## Finding the pressure that gives Sr2CaMoO6 (Fm-3m) the wanted volume per atom

At which pressure does Sr2CaMoO6 (Fm-3m) have a volume per atom of 13.71 Å³? We accept a deviation of 0.02 Å³. The calculations use PBEsol in SIESTA. The available settings are 0, 1.5, 3 and 4.5 GPa. No other values can be used.

We start at 0 GPa. The result is 13.88 Å³.

The current value is too high. Because pressure lowers the volume per atom, the next setting is 3 GPa. This run gives 13.58 Å³.

A straight line through the last two points crosses the target near 1.7 GPa. The closest setting we can run is 1.5 GPa. It gives 13.72 Å³.

That meets the target of 13.71 Å³. No more runs are needed.